# Screening crystals that contain aluminium for a given minimum direct gap

Among 14 crystals that contain aluminium, I looked for one with a minimum direct gap of 2.11 eV (within 0.09 eV), calculating candidates one by one with LDA in VASP. Below, the candidates are listed with their mean atomic mass, known in advance.

\begin{tabular}{lr}
\hline
candidate & mean atomic mass (u) \\
\hline
AlGa2InAs4 (Amm2) & 72.6 \\
TaAlO4 (I-4m2) & 45.3 \\
Zn2Al3GaO8 (Cm) & 29.2 \\
Al2Ga3InN6 (Cm) & 38.5 \\
AlGa4N5 (R3m) & 37.6 \\
Al3GaAsP3 (R3m) & 39.8 \\
Al6Sb5As (P3m1) & 70.5 \\
Al3AsP2 (P3m1) & 36.3 \\
Sc3AlInN5 (I4mm) & 34.7 \\
Al4AsP3 (R3m) & 34.5 \\
Al3Ga4As7 (Cm) & 63.2 \\
Al2Ga2InAs5 (R3m) & 68.3 \\
SrTiAl2O6 (R32) & 28.5 \\
Al2BiSb (R3m) & 96.2 \\
\hline
\end{tabular}

For crystals that contain aluminium, previous results indicate that the mean atomic mass and the minimum direct gap tend to move in opposite directions: where the mean atomic mass is higher, the minimum direct gap is mostly smaller. This informs the order of candidates. The first candidate is AlGa2InAs4, with a calculated minimum direct gap of 0.37 eV. That is too low, so the next candidate should have a lower mean atomic mass: Al4AsP3, at 34.5 u. It gave 2.12 eV. With this result, the crystal sought has been found, after two runs.